Looking through crystals that contain calcium for the right band gap

Which of 10 crystals that contain calcium has a band gap of 2.5 eV, to within 0.1 eV? We calculate the band gap for one candidate at a time, using revPBE in ABINIT. These calculations start from crystal structures that had been relaxed with another method, namely PBEsol.

The mean atomic mass is already known for all the candidates. It is listed below.

| candidate | mean atomic mass (u) |
|---|---|
| Ca2ZrTiO6 (P4/mmm) | 32 |
| BaSrCaReS6 (I-4) | 64 |
| CaTi2PbO6 (I-42m) | 44 |
| Ca2ZrTiO6 (Fm-3m) | 32 |
| BaCaTi2O6 (I-42m) | 37 |
| SrCaTi2O6 (I-42m) | 32 |
| Sr2CaReS6 (I4/m) | 59 |
| Ca2ZrTiO6 (Amm2) | 32 |
| Ba2CaReS6 (I4/m) | 69 |
| Ca2ZrTiO6 (I4/m) | 32 |

A helpful pattern from earlier results on crystals that contain calcium is that a higher mean atomic mass usually comes with a smaller band gap. We follow it when choosing.

The first candidate is CaTi2PbO6. Its band gap comes out as 1.9 eV.

That is too low, so we pick a crystal with a lower mean atomic mass: BaCaTi2O6, whose mean atomic mass is 37 u. It gives 2.1 eV.

The result is below the target, so the next candidate should have a lower mean atomic mass. We choose Ca2ZrTiO6 (Fm-3m), with 32 u, and get 2.6 eV.

This is close enough, so this crystal is our answer after three runs.